This search looked for a crystal among 13 crystals that contain oxygen whose effective electron mass was 0.426 mₑ to within 0.040 mₑ. Each candidate was calculated separately with PBEsol+U in Quantum ESPRESSO.

The following values of band gap, one per candidate, came from earlier calculations.

```
candidate           band gap (eV)
LiScO2 (R-3m)                3.79
SrLaZnSbO6 (F-43m)           2.55
HfO2 (P4_2/nmc)              4.64
SnSiO4 (Cmmm)                2.11
Zr3HfO8 (P-43m)              4.11
MgHfTiPbO6 (F-43m)           1.78
BaSrHfTiO6 (F-43m)           2.78
BaSrTiSnO6 (F-43m)           3.10
SnSiO4 (F-43m)               2.93
Mg4ZnO5 (I4/m)               3.56
MgTiO3 (R3m)                 2.19
ZrO2 (P4_2/nmc)              4.00
LiCrO2 (R-3m)                2.45
```

In earlier results for crystals that contain oxygen, a larger effective electron mass was mostly found where the band gap was larger. This trend guided the search.

BaSrHfTiO6 was calculated first and gave 0.627 mₑ. The result was above the target, so the next candidate had a smaller band gap. This was MgTiO3 (2.19 eV), which gave 0.420 mₑ. Its result lay close enough to the target of 0.426 mₑ, so this was the crystal that was looked for.